**Search over pressure for a target maximum zone-centre phonon frequency without LO shift of La2O3 (P-3m1)**

Calculations with PBEsol in Quantum ESPRESSO 7.5 were used to find at which pressure the maximum zone-centre phonon frequency without LO shift of La2O3 (P-3m1) came to 451 cm⁻¹, within 1 cm⁻¹. No runs were possible at settings other than 0, 2, 4, 6 and 8 GPa.

The first run, at 0 GPa, gave 439 cm⁻¹. Because the first run had already used an extreme setting and its value was too low, the search could only move in one direction. The next run used 2 GPa, which gave 445 cm⁻¹.

From the last two runs, a linear estimate placed the target near 4.0 GPa. The closest setting that could be used was 4 GPa, where the value was 451 cm⁻¹. The target of 451 cm⁻¹ was reached at 4 GPa, with 451 cm⁻¹, after three runs.